### Adjustment of strain along [100] under uniaxial stress to reach a specified volume per atom for SiGe2PbO8 (C2)

For SiGe2PbO8 (C2), the strain along [100] under uniaxial stress yielding a volume per atom of 16.519 Å³ to within 0.009 Å³ is sought. SevenNet-l3i5 calculations with SevenNet are used for this purpose. Runs could be performed at -0.5, 0, +0.5 and +1 % only.

A value of 16.582 Å³ results from the initial calculation at +1 %.

+0.5 % was tried next, because the value so far was too high and stretching a crystal usually gives it more volume. It gave 16.523 Å³.

With this value, the target of 16.519 Å³ is reached within the tolerance after two runs, and the search was stopped.